We search among 10 crystals of space group Pmm2 for a crystal with a minimum direct gap of 3.40 eV, within 0.10 eV. We calculate the minimum direct gap for one candidate at a time with PBE in VASP.

Earlier calculations give the following values of mean nearest-neighbour distance for the candidates.

```
candidate   mean nearest-neighbour distance (Å)
BaZr2GeO6                                 2.139
YScIn2N4                                  2.319
Zr2HfTiO8                                 2.032
ScIn5N6                                   2.160
AlGa3Sb2P2                                2.494
KTi2BiO6                                  1.999
MgPbSeS                                   2.671
SrHf2PbO6                                 2.168
Ca2Li2AsP                                 2.657
Ba3HfTi2O9                                2.134
```

The choice of candidates follows a trend seen in earlier results for crystals of space group Pmm2. In these, a larger mean nearest-neighbour distance usually comes with a smaller minimum direct gap.

The search begins with MgPbSeS, which yields 0.46 eV. A smaller mean nearest-neighbour distance should raise the result, so we calculate BaZr2GeO6, with 2.139 Å, and find 3.44 eV. This makes it the crystal sought, and the search stops here.